## Screening of crystals that contain magnesium for a target value of density

Among 9 crystals that contain magnesium, a crystal with a density of 3.640 g/cm³ ± 0.100 g/cm³ is sought. Candidates are calculated one after another using UPET 0.3.1 at the PET-OMat-S level.

The mean atomic mass of each candidate is already known and is listed below.

| candidate | structure | mean atomic mass (u) |
|---|---|---|
| Ba2Mg4Pb3Sb | P-4m2 | 112 |
| MgAu2C2 | P-3m1 | 88 |
| SrMg2BiSb | P3m1 | 93 |
| Mg4TeSeS2 | P-4m2 | 46 |
| Rb3NaMg4F12 | Im-3m | 30 |
| Mg5SeS4 | I-4m2 | 33 |
| MgCd2O3 | P3m1 | 50 |
| Mg6AsP3 | R-3m | 31 |
| Mg2Ni3P | R-3m | 43 |

Earlier results for crystals that contain magnesium show that those with a higher mean atomic mass mostly have a higher density. This is used to guide the choice of candidates.

A first calculation for SrMg2BiSb gave a density of 4.883 g/cm³. To bring the value down, the search moved to a lower mean atomic mass: MgCd2O3, with 50 u, gave 5.320 g/cm³. This step, with MgCd2O3, went the wrong way despite the rule of thumb, and the mean atomic mass alone clearly does not settle the matter. The search is continued. As the last result is too high, Rb3NaMg4F12, with a lower mean atomic mass (30 u), was calculated next and gave 3.679 g/cm³. The target of 3.640 g/cm³ is thereby met within the tolerance, and this crystal is identified as the one sought.